An electron affinity of 3.54 eV, within 0.02 eV, was sought for Mg2CdHgTe4 (Cm) by varying the thickness of a film with (010) faces. All runs were performed with PBE in Quantum ESPRESSO. Results can be obtained at 4.7, 7, 9.3 and 11.7 Å, and at no other settings.

The search was begun at 11.7 Å, where 4.01 eV was obtained. With the first run placed at the end of the range and its value found to be too high, the settings on one side were excluded. The calculation at 9.3 Å followed and gave 3.94 eV. The last step went in the right direction but not far enough, so the next run was made further on, at 4.7 Å. It gave 3.54 eV. As this falls within the tolerance, no further settings were examined.